# Search among crystals of space group R3c for a target formation energy

Objective: a formation energy of −2.74 eV/atom ± 0.09 eV/atom among 9 crystals of space group R3c. Method: PBEsol in the unnamed plane-wave code, one candidate per run.

The volume per atom of each candidate is known from earlier calculations and is listed below.

```
candidate  volume per atom (Å³)
MgHfO3                   11.334
Ag3PO4                   13.479
Ag3SbO4                  14.945
Ag3AsO4                  14.191
CdSnO3                   12.418
HgPbF3                   17.158
Li3BiSe3                 21.830
LiNbSe3                  21.482
GaInS3                   19.853
```

Guiding rule, from earlier results for crystals of space group R3c: the volume per atom and the formation energy mostly rise together, so a larger volume per atom points to a higher formation energy.

The search begins with LiNbSe3, for which the result is −0.76 eV/atom.

Too high. Moving to a smaller volume per atom, Ag3PO4 (13.479 Å³) is calculated and yields −1.06 eV/atom.

Above target. The next candidate, MgHfO3, has a smaller volume per atom of 11.334 Å³ and returns −3.21 eV/atom.

Fitting a straight line to the last two results gives a volume per atom near 11.803 Å³. CdSnO3, with 12.418 Å³, is closest among those left and returns −1.48 eV/atom.

Status after four runs: no crystal found. The results and the search rule place the volume per atom of the wanted crystal between 11.334 Å³ and 12.418 Å³, and no remaining candidate has a volume per atom there. Closest so far: MgHfO3, with −3.21 eV/atom.